For SiGe (I-4m2), the volume per atom is to reach 20.90 Å³, within 0.03 Å³. The biaxial strain in the (001) plane needed for this is found with PET-OMAD-S calculations in UPET 0.3.1. Runs are available only at -2.4, -1.6, -0.8 and 0 %.

The first run, at -0.8 %, gives 21.08 Å³. So far the value is too high. It is known that stretching a crystal usually gives it more volume. The search therefore moves to -2.4 %, which gives 20.69 Å³.

A linear estimate from the last two runs puts the target near -1.54 %. The closest available setting is -1.6 %, which gives 20.89 Å³. The search ends here. At -1.6 %, the value is 20.89 Å³, within the tolerance. It took three runs.